The question was at which pressure the lattice parameter a of NaZnSb (P4/nmm) reaches 4.399 Å, to within 0.005 Å. I've tried to answer it with PET-MAD-S 1.6 calculations in UPET. I should mention that I'm limited to 0, 1, 2 and 3 GPa, and runs at any other setting aren't possible.

To begin with I did a run at 0 GPa and got 4.440 Å. So far the value had come out too high. As pressure usually shortens the lattice parameters, the sensible next step was 2 GPa, and that run gave 4.367 Å. Going by a straight line through the two most recent runs, the target should lie near 1.1 GPa. I used the nearest available setting, 1 GPa, which gave 4.401 Å. That falls within the tolerance, so no further runs were needed.